# Which biaxial strain in the (100) plane brings the minimum direct gap of Ti2SnPb3O9 (P4mm) to a set value?

Which biaxial strain in the (100) plane gives Ti2SnPb3O9 (P4mm) a minimum direct gap of 2.09 eV, to within 0.02 eV? Runs with PBEsol in VASP 6.6.1 settle the question. Only the settings -2, -1, 0, +1 and +2 % are available for runs.

You start at -1 % and obtain 1.99 eV.

That is too low, and one run does not show which way to go, so the second run uses 0 %. It gives 2.08 eV. That meets the target within the tolerance. The search ends here, after two runs.